### Search among crystals of space group I4/mmm for a given Debye temperature

Which of 12 crystals of space group I4/mmm has a Debye temperature of 486 K, within 20 K? The Debye temperature is calculated with MACE-MPA-0 in MACE, one candidate at a time.

The mean atomic mass of each candidate is already known:

| candidate | mean atomic mass (u) |
|---|---|
| Mn2Al | 46 |
| MoSi2 | 51 |
| FeCoNi4Pt6 | 127 |
| NbSi2 | 50 |
| LiPt8 | 174 |
| CoNiPt2 | 127 |
| BaRu2Bi2 | 151 |
| NbAl5Ni2 | 43 |
| Nb8Sn | 96 |
| VAl3 | 33 |
| NiRu2 | 87 |
| SnPb4Se2S3 | 120 |

Earlier results for crystals of space group I4/mmm show that those with a higher mean atomic mass mostly have a lower Debye temperature. This guides the choice here. Calculated first, SnPb4Se2S3 has a Debye temperature of 194 K. Below the target. A lower mean atomic mass is tried with NbAl5Ni2 (43 u), which gives 583 K. Joining the last two results by a straight line points to a mean atomic mass of about 62 u. Among the rest, MoSi2, at 51 u, is closest. Its result is 732 K. This runs against the rule of thumb: MoSi2 lands further from the target. Mean atomic mass is not the only factor. To bring the value down, Nb8Sn is calculated (mean atomic mass 96 u, higher): 259 K. The last two results, on a straight line, call for a mean atomic mass near 74 u. NiRu2 comes closest with 87 u and gives 485 K. This is the crystal the search was for, and no further candidate is checked.